## Search over biaxial strain in the (001) plane for a target mean nearest-neighbour distance in NiB (Cmcm)

This section determines the biaxial strain in the (001) plane required for NiB (Cmcm) to reach a mean nearest-neighbour distance of 1.963 Å within 0.001 Å. All runs were performed in VASP at the rev-vdW-DF2 level. The runs are restricted to the settings 0, +1, +2 and +3 %.

At 0 %, the first calculation yielded 1.938 Å. It is known that stretching a crystal usually moves its atoms apart. Because the current value is too low, +2 % was chosen next, and it yielded 1.954 Å. From a straight line through the last two points, the target is expected at approximately +3.1 %, so the nearest available setting, +3 %, was used next, giving 1.963 Å. With 1.963 Å at +3 %, the target is met, and the search ends after three runs.